A search among crystals that contain nitrogen for a prescribed effective hole mass

Among 13 crystals that contain nitrogen, one with an effective hole mass within 0.030 mₑ of 1.021 mₑ is sought. Calculations are performed with r2SCAN in the unnamed code for a single candidate at a time. Values of the band gap from earlier calculations are listed below for all candidates.

| candidate | band gap (eV) |
|---|---|
| SiGe3Sn2N8 (Cm) | 1.612 |
| ScGa2BN4 (P3m1) | 2.485 |
| YScIn2N4 (R-3m) | 2.377 |
| MgSn3C4N8 (R-3m) | 0.873 |
| Zn2GaPN4 (I-4) | 2.866 |
| HfGe5N8 (R-3m) | 1.386 |
| Mg2ZnC3N6 (C2/m) | 3.451 |
| YScGaN3 (C2/c) | 1.362 |
| ZrSiN2O (P2_1) | 3.654 |
| Al2GaIn2N5 (R3m) | 1.087 |
| YSc4N5 (C2/m) | 0.395 |
| Lu2TaN3O (Immm) | 0.554 |
| Y6AlInN8 (C2/m) | 1.111 |

Earlier results for crystals that contain nitrogen show that those with a larger band gap mostly have a larger effective hole mass. This guides the choice of candidates.

The first calculation, for MgSn3C4N8, gives 0.543 mₑ. The value is below the target. A larger band gap is therefore sought, and SiGe3Sn2N8 (1.612 eV) is calculated next, giving 0.849 mₑ. A straight line through the last two results puts the target at a band gap of about 2.027 eV. Of the remaining candidates, YScIn2N4 comes closest, at 2.377 eV, and gives 0.626 mₑ. Against the expected tendency, YScIn2N4 gives a value further from the target. This shows that the band gap alone does not determine the outcome, and the search proceeds. As the result falls short of the target, the next candidate should have a larger band gap. Zn2GaPN4, at 2.866 eV, is chosen and yields 1.010 mₑ. The search among the crystals is therefore complete, with this crystal meeting the target of 1.021 mₑ.